The task is to pick out, from 11 crystals of space group R3m, one that has a maximum zone-centre phonon frequency without LO shift of 442.89 cm⁻¹ within 10.00 cm⁻¹. We calculate the maximum zone-centre phonon frequency without LO shift for a single candidate at a time with SevenNet-l3i5, run in SevenNet 0.13.0.

We can draw on earlier calculations here, since they give the bulk modulus of every candidate. The table that follows summarizes them.

| candidate | bulk modulus (GPa) |
|---|---|
| TiNbPb2O6 | 118.5 |
| Fe2Co2Ni | 153.3 |
| In5As4P | 49.8 |
| Ga2CO | 131.2 |
| Ga5AsP4 | 69.1 |
| Zn2In2CdO6 | 125.8 |
| AlGaSbP | 53.5 |
| AlGa2In2As5 | 55.0 |
| Al4InP5 | 74.4 |
| AlIn3Bi2P2 | 40.4 |
| CaHfO2F2 | 124.7 |

We can let earlier results guide the search. Among crystals of space group R3m, those with a higher bulk modulus have mostly also shown a higher maximum zone-centre phonon frequency without LO shift.

We begin with TiNbPb2O6, whose maximum zone-centre phonon frequency without LO shift comes out as 681.01 cm⁻¹. To bring the value down toward the target, we pick a crystal with a lower bulk modulus, namely AlGa2In2As5 with 55.0 GPa. It yields 318.08 cm⁻¹. Estimate by straight line: bulk modulus ≈ 76.8 GPa. Next Al4InP5 (74.4 GPa): 419.18 cm⁻¹. At this point the search has come to an end without a match. Judging from the results so far and the rule that guided the search, the crystal we are looking for should have a bulk modulus between 74.4 GPa and 118.5 GPa. However, none of the candidates we have not yet tried falls in that range, so there is nothing left to test. The closest result we obtained was that of Al4InP5, at 419.18 cm⁻¹, after three runs in total.